**Searching crystals that contain magnesium for a target shear modulus**

This memo tracks a search through 14 crystals that contain magnesium for a shear modulus of 18.35 GPa, within 2.00 GPa. Each candidate is run separately with PET-OMat-S in UPET.

For each candidate, the mean nearest-neighbour distance from earlier calculations is listed below.

| candidate | structure | mean nearest-neighbour distance (Å) |
|---|---|---|
| Mg5SeS4 | Cm | 2.4779 |
| MgSn3S4 | Pm-3m | 2.8672 |
| MgZnCd2Te3S | P1 | 2.5711 |
| Mg6Sb2AsP | C2/m | 2.6663 |
| Mg3Zn3N4 | P2/m | 1.9810 |
| Mg2Mn6CN | P4/mmm | 2.0935 |
| Mg3Sn | Cmmm | 3.0948 |
| Mg2Be2TeSe3 | R3m | 2.4001 |
| Mg2CoNi4RhC2 | I4/mmm | 2.0684 |
| MgSc2N | P6_3/mmc | 2.4816 |
| Mg8Te2Se3S3 | P3m1 | 2.5506 |
| LiMgP | P4/nmm | 2.5443 |
| Mg10ZnPb | P-62m | 3.1112 |
| Ba4MgZnAs4 | I222 | 2.9274 |

The choice is guided by earlier results for crystals that contain magnesium, where a larger mean nearest-neighbour distance usually came with a lower shear modulus. Our first run is on Mg2Be2TeSe3, which gives 22.37 GPa. The result is above target, so a larger mean nearest-neighbour distance is called for. Mg5SeS4 has 2.4779 Å and comes out at 18.25 GPa. So this is the one, and the search ends here.